This entry seeks the strain along [0001] under uniaxial stress at which GaInSeS (P-6m2) has a minimum direct gap of 0.483 eV. A deviation of 0.010 eV is accepted. The runs use PBE+D3(BJ) in GPAW. Only the settings -3, -2, -1 and 0 % are available for runs.

The first run, at 0 %, gives 0.635 eV.

The opening run used the extreme setting at one end. Its value lay above the target. The remaining candidates all lie on one side of it. Of these, -1 % comes next. It yields 0.558 eV.

A straight line through the two latest points reaches the target at roughly -2.0 %. The setting -2 % comes closest. The run there gives 0.478 eV.

The result matches the target of 0.483 eV within the tolerance. The search stops after three runs.